Target: a volume per atom of 13.75 Å³ for HfMoO5 (Pm), within 0.02 Å³. The setting varied is strain along [100] under uniaxial stress, and the volume per atom is calculated with PBE using VASP. Runs are available only at -3, -1.5, 0, +1.5 and +3 %.

At 0 %, the starting point, the result is 13.92 Å³.

The value so far is too high. Since stretching a crystal usually gives it more volume, the next run moves to -1.5 %, which gives 13.83 Å³.

The next setting comes from a straight line through the last two runs, which hits the target at roughly -2.8 %. Nearest available is -3 %, with 13.75 Å³.

The result meets the target (13.75 Å³) within tolerance. Search complete.